Choosing among crystals of space group P2 that contain oxygen by density

The task is to find, among 9 crystals of space group P2 that contain oxygen, one with a density of 3.9 g/cm³ within 0.2 g/cm³. Candidates are calculated one after another using MACE-MPA-0 in MACE. The mean atomic mass needs no calculation, as it is known for all candidates. It is shown in the table below.

| candidate | mean atomic mass (u) |
|---|---|
| Hf2TiSi3O12 | 38 |
| LaTiTaNbO8 | 49 |
| SiGeSnPbO8 | 46 |
| LaLuTa2O8 | 67 |
| Si3SnO8 | 28 |
| K6BiSbO8 | 43 |
| Li2ZnSi2O6 | 21 |
| MgZnW2O8 | 49 |
| HfSiGePbO8 | 51 |

In earlier results for crystals of space group P2 that contain oxygen, crystals with a higher mean atomic mass have usually had a higher density. The search makes use of this trend.

For LaLuTa2O8, the first candidate, the calculated density is 8.4 g/cm³.

Since the value is too high, we try Hf2TiSi3O12, whose mean atomic mass is lower at 38 u. The result is 3.9 g/cm³.

This crystal meets the requirement, so no further candidates need to be checked.